Goal: a minimum direct gap of 1.028 eV ± 0.090 eV among 11 crystals that contain tin. Candidates are calculated one by one (LDA, VASP). The geometries come from an earlier relaxation with PBE.

Each candidate's mean atomic mass is known beforehand and given below.

<table>
<tr><th>candidate</th><th>structure</th><th>mean atomic mass (u)</th></tr>
<tr><td>Si3SnO8</td><td>C2/m</td><td>28</td></tr>
<tr><td>ZrHfSn2O8</td><td>Pmmm</td><td>53</td></tr>
<tr><td>Rb2SnBr6</td><td>Fm-3m</td><td>85</td></tr>
<tr><td>Si2SnO6</td><td>C2</td><td>30</td></tr>
<tr><td>SrZr2SnO6</td><td>Pmm2</td><td>48</td></tr>
<tr><td>Mg2SiSnN4</td><td>I-4</td><td>31</td></tr>
<tr><td>SiGeSn2O8</td><td>Pm</td><td>39</td></tr>
<tr><td>Sr2ZrSnO6</td><td>C2/m</td><td>48</td></tr>
<tr><td>LiSn2BiO6</td><td>P4/mmm</td><td>55</td></tr>
<tr><td>Ge3Sn2Te5</td><td>C2/m</td><td>109</td></tr>
<tr><td>Ba2Sn3PbO9</td><td>P4/mmm</td><td>65</td></tr>
</table>

Among crystals that contain tin, a higher mean atomic mass has mostly gone with a smaller minimum direct gap in earlier results, and the choice follows this. Si3SnO8 comes first and yields 3.045 eV. Too high, hence Ba2Sn3PbO9, with mean atomic mass 65 u, which is higher. It gives 1.202 eV. To come down, the search turns to a higher mean atomic mass: Rb2SnBr6 (mean atomic mass 85 u) yields 1.128 eV. Above the target, so a higher mean atomic mass is needed: Ge3Sn2Te5, at 109 u, gives 0.173 eV. Result: none found. The results so far and the search rule place the wanted mean atomic mass between 85 u and 109 u, but no untried candidate lies in that range. Closest: Rb2SnBr6, with 1.128 eV.